### Target minimum direct gap within a set of crystals of space group P2/m

This section searches 10 crystals of space group P2/m for one with a minimum direct gap of 0.41 eV within 0.06 eV. Each candidate's minimum direct gap is calculated in turn with r2SCAN, using GPAW 26.7.0. The formation energy of each candidate is known from earlier calculations and is listed below.

\begin{tabular}{lr}
\hline
candidate & formation energy (eV/atom) \\
\hline
InCdS2Cl & -0.77 \\
Y3Sc2InN6 & -1.64 \\
Y5InN6 & -1.63 \\
Si3Sn & 0.12 \\
Pb8Se5S3 & -0.67 \\
Nb2O5 & -2.90 \\
GaCdS2Cl & -0.71 \\
WTeO6 & -1.63 \\
BaSnF6 & -2.97 \\
AlCdS2Cl & -0.95 \\
\hline
\end{tabular}

Among crystals of space group P2/m, a higher formation energy has mostly gone with a smaller minimum direct gap in earlier results. This trend is used to choose which candidate to try.

1. Starting with Pb8Se5S3 gives a minimum direct gap of 0.59 eV.
2. The result lies above the target. The next choice, Si3Sn, has a higher formation energy of 0.12 eV/atom and gives 0.45 eV.

The result is within tolerance of the target, which identifies this as the crystal sought.